This section finds the biaxial strain in the (001) plane at which the density of MnN (I4/mmm) comes to 6.251 g/cm³, within 0.020 g/cm³, using calculations with TM in VASP. Calculations are available only at -1, 0, +1 and +2 %.

At 0 %, the first calculation gives 6.459 g/cm³. The value found up to this point is too high. Stretching a crystal usually lowers its density, so the search moves to +1 %, where the result is 6.352 g/cm³. The last two runs, joined by a straight line, point to about +1.9 %. The nearest setting on offer is +2 %. It gives 6.246 g/cm³. This meets the target of 6.251 g/cm³ within the tolerance, which ends the search.

Each of the runs described so far appears in the table below, in the order in which it was carried out.

| strain (%) | density (g/cm³) |
|---|---|
| 0 | 6.459 |
| 1 | 6.352 |
| 2 | 6.246 |